The question is at which pressure the lattice parameter b of WMoSe6 (Pmma) reaches 9.1899 Å, within 0.0060 Å. Calculations with PBE+D3(BJ) in VASP answer it. Runs are available only at 0, 0.5, 1 and 2 GPa.

The first setting is 0 GPa. It gives 9.2030 Å. So far the result is too high. Because pressure usually shortens the lattice parameters, the search moved to 1 GPa. That run gave 9.1444 Å. The target falls between the values at 0 GPa and 1 GPa. A run at 0.5 GPa gives 9.1712 Å. No setting meets the target of 9.1899 Å. The two neighbouring settings 0 GPa and 0.5 GPa give results on either side of it. Both miss the tolerance. The best available setting is 0 GPa, which gives 9.2030 Å. Linear interpolation puts the target near 0.21 GPa.